At which pressure does the lattice parameter c of Al4Ga4AsN7 (Pm) come to 10.9450 Å, within a tolerance of 0.0050 Å? This is established through calculations with PET-OMat-S using UPET 0.3.1. The set of permitted settings comprises 0, 1.5, 3 and 4.5 GPa and nothing beyond these.

The search begins at 0 GPa, where the result is 10.9800 Å. It is known that pressure usually shortens the lattice parameters. As the value at this stage is too high, the search proceeds to 1.5 GPa, which gives 10.9465 Å. The value falls within the accepted tolerance, which brings the search to an end after two runs.